We sought the crystal among 11 crystals of four elements whose mean nearest-neighbour distance is 2.26 Å, within 0.02 Å. The mean nearest-neighbour distance was calculated for one candidate at a time with SevenNet-l3i5 in SevenNet 0.13.0. For all candidates, the mean atomic mass is known in advance, as listed below.

```json
[
  {"candidate": "Ti3NbAl2C2", "structure": "P-6m2", "mean atomic mass (u)": 39.31},
  {"candidate": "Hf2TiNbN4", "structure": "I-4m2", "mean atomic mass (u)": 69.22},
  {"candidate": "MnCoNiPt", "structure": "Pmmm", "mean atomic mass (u)": 91.91},
  {"candidate": "ZrTi2NbSi8", "structure": "Cm", "mean atomic mass (u)": 42.05},
  {"candidate": "Cd7Te2Se2S3", "structure": "Imm2", "mean atomic mass (u)": 92.59},
  {"candidate": "Zr2HfTiN2", "structure": "Amm2", "mean atomic mass (u)": 72.80},
  {"candidate": "ScRuBi2O6", "structure": "R3", "mean atomic mass (u)": 66.00},
  {"candidate": "Ni3SnPbS2", "structure": "R-3m", "mean atomic mass (u)": 80.87},
  {"candidate": "ZrHf3Ni7Ge6", "structure": "R-3m", "mean atomic mass (u)": 86.67},
  {"candidate": "Zn2Cd2Se3S", "structure": "Pm", "mean atomic mass (u)": 78.07},
  {"candidate": "Mg2GaInO5", "structure": "P6_3/mmc", "mean atomic mass (u)": 34.79}
]
```

Among crystals of four elements, a higher mean atomic mass mostly goes with a larger mean nearest-neighbour distance, according to earlier results. We use this to guide the search.

We started with ZrTi2NbSi8, which gave 2.52 Å. With the result above the target, we turned to Mg2GaInO5, whose mean atomic mass of 34.79 u is lower. It yielded 2.00 Å. Drawing a straight line through the last two results gives a mean atomic mass of about 38.42 u for the target. We chose Ti3NbAl2C2, at 39.31 u, and obtained 2.31 Å. The search ended without a match. Given the results so far and the rule that guided the search, the wanted crystal should have a mean atomic mass between 34.79 u and 39.31 u. None of the untried candidates falls within this interval. The closest result was that of Ti3NbAl2C2, at 2.31 Å.